Which of 13 crystals that contain tantalum has a formation energy of −3.3043 eV/atom, to within 0.1000 eV/atom? We calculate the formation energy one candidate at a time with r2SCAN in the unnamed plane-wave code.

Here are the mean nearest-neighbour distances of the candidates, from calculations done before.

```
candidate	mean nearest-neighbour distance (Å)
Ti2TaNbAl4 (I4/mmm)	2.8175
HfTi2TaO8 (Pm)	1.9786
Ta2Cl (C2/m)	2.6082
TaWMo4 (Cmme)	2.7211
NaTaO3 (cubic perovskite)	2.1356
TaNbAsP (Imm2)	2.5574
Hf2TaN3 (P-6m2)	2.2525
TaVMoC2 (R3m)	2.1131
Hf6Ta2Si2GeC (C2)	2.6236
TaWMoP3 (P3m1)	2.4693
Ta8W (I4/mmm)	2.8187
TaV (P-3m1)	2.6259
RbLiTa2O6 (R32)	2.1157
```

In earlier results for crystals that contain tantalum, a larger mean nearest-neighbour distance usually came with a higher formation energy. The search makes use of this.

First we calculate Hf2TaN3 and obtain −1.4051 eV/atom. This is too high, so we go to a crystal with a smaller mean nearest-neighbour distance: HfTi2TaO8, whose mean nearest-neighbour distance is 1.9786 Å. It gives −3.3180 eV/atom. This crystal is the one we were looking for.